Suppose a mean nearest-neighbour distance of 2.231 Å is required, within 0.020 Å. Which of 8 crystals that contain niobium provides it? We calculate candidates one at a time, using SevenNet with SevenNet-0.

We start from the mean atomic mass, which is known for all candidates:

| candidate | structure | mean atomic mass (u) |
|---|---|---|
| LaNbO4 | Cmmm | 49 |
| BaSrHfNbO6 | Pmmm | 59 |
| LaY2NbO7 | Cmcm | 47 |
| TaNbSiC | R3m | 78 |
| TaNbCo4 | Pmma | 85 |
| BaSrDyNbO6 | F-43m | 58 |
| NbCoCu | Imma | 72 |
| Nb2O5 | P2/m | 38 |

Among crystals that contain niobium, earlier results show that the mean nearest-neighbour distance is mostly larger where the mean atomic mass is higher. This rule guides the search.

Starting with LaNbO4, the calculation gives a mean nearest-neighbour distance of 2.081 Å.

Too low, then. Next is BaSrHfNbO6, whose mean atomic mass of 59 u is higher, and it yields 2.238 Å.

Here we have found the crystal in question, and no further run is needed.